This section determines, by PBE calculations in the unnamed plane-wave code, the biaxial strain in the (100) plane that brings the volume per atom of Na2CoRuO4 (C2/m) to 11.049 Å³ with a tolerance of 0.020 Å³. Calculations can be run only at the following settings: 0, +0.8, +1.6 and +2.4 %.

The first run, at +2.4 %, gives 11.159 Å³. The value so far is too high. Since stretching a crystal usually gives it more volume, the next setting lies on the side this indicates, and +1.6 % gives 11.051 Å³. This falls within tolerance, so the search is complete after two runs.